The aim was to find the strain along [100] under uniaxial stress at which the volume per atom of EuGd2O3 (Imm2) reached 20.049 Å³, within 0.020 Å³. This was determined by calculations with PBE in the unnamed plane-wave code. The calculations were restricted to 0, +1.5, +3 and +4.5 %, and no other settings were available.

The search began at +1.5 %, where the result was 19.980 Å³. The current value was too low, and because stretching a crystal usually gives it more volume, the search turned to the side this implied. At +4.5 % the result was 20.198 Å³.

The last two results, joined by a straight line, pointed to roughly +2.4 %. Since +3 % was the nearest available setting, the run was made there, giving 20.091 Å³. Between the neighbouring settings +1.5 % and +3 % the value passed the target of 20.049 Å³, yet both results remained outside the tolerance. Setting +3 % gave the closest value, 20.091 Å³, and a straight line through the two results reached the target near +2.4 %.